Matching a prescribed transverse speed of sound within a set of crystals of three elements

To find which of 8 crystals of three elements reaches a transverse speed of sound of 1.93 km/s within 0.08 km/s, the candidates are calculated one by one with SevenNet-0 in SevenNet. Values of the volume per atom, known from earlier calculations, are collected below for all candidates.

| candidate | volume per atom (Å³) |
|---|---|
| PbSb2O6 (P-31m) | 15.3 |
| SrGeO3 (cubic perovskite) | 11.5 |
| Zn6TeSe5 (P3m1) | 24.6 |
| HfTaC (R3m) | 15.1 |
| Ga3InN4 (Pm-3m) | 10.9 |
| CsGaCl3 (cubic perovskite) | 28.4 |
| Ga3InSb4 (Pm-3m) | 25.7 |
| LaCe2O3 (P-3m1) | 16.1 |

Earlier results for crystals of three elements show that those with a larger volume per atom mostly have a lower transverse speed of sound. This guides the choice among the candidates. For LaCe2O3, the first candidate, the transverse speed of sound comes out as 2.59 km/s. The result is too high, so the next candidate should have a larger volume per atom: Zn6TeSe5, at 24.6 Å³, which gives 1.96 km/s. The tolerance is satisfied, which identifies this crystal as the one the search was looking for.